Which of 10 crystals of four elements has a net spin moment per atom of 0.141 μB, within 0.030 μB? The candidates are calculated one by one with vdW-DF-cx in VASP. The table below gives, for each candidate, the volume per atom from earlier calculations.

| candidate | structure | volume per atom (Å³) |
|---|---|---|
| MnNiPtRu | Pmmm | 12.737 |
| Mn2Fe4CoNi | Pmmm | 11.098 |
| CoNiPtRu | Pmmm | 12.423 |
| Fe2Co2Ni7Cu | P-4m2 | 10.644 |
| MnFeCoNi | Pmmm | 10.421 |
| MnCo3Ni3Pt | P-4m2 | 11.246 |
| MnCoRuSi | F-43m | 11.802 |
| TiFe2Co2Ni7 | P-4m2 | 10.871 |
| FeCoNiPt | Pmmm | 12.000 |
| NiPtRhRu | Pmmm | 13.238 |

Among crystals of four elements, a larger volume per atom has mostly gone with a smaller net spin moment per atom in earlier results, and the search makes use of this. Starting with FeCoNiPt, the calculation gives a net spin moment per atom of 1.378 μB. This is too high, so a crystal with a larger volume per atom is taken next: NiPtRhRu, whose volume per atom is 13.238 Å³. It gives 0.128 μB. This crystal is therefore the one sought, and the search ends.